**The strain along [001] under uniaxial stress that gives Ga3AsP2 (Imm2) a chosen uniaxial stress**

The task is to find a strain along [001] under uniaxial stress for Ga3AsP2 (Imm2). At that strain along [001] under uniaxial stress, the uniaxial stress should be 1.010 GPa, within 0.200 GPa. Calculations with PBE in VASP answer this. The settings at which a calculation may be performed are restricted to -2.4, -1.2, +1.2 and +2.4 %.

A first calculation at -1.2 % gives -1.029 GPa. So far the result was too low. It is known that more stretching needs more tensile stress. That pointed to +1.2 % as the next setting. The run gave 1.070 GPa. This result is within the tolerance. In total the search used two runs.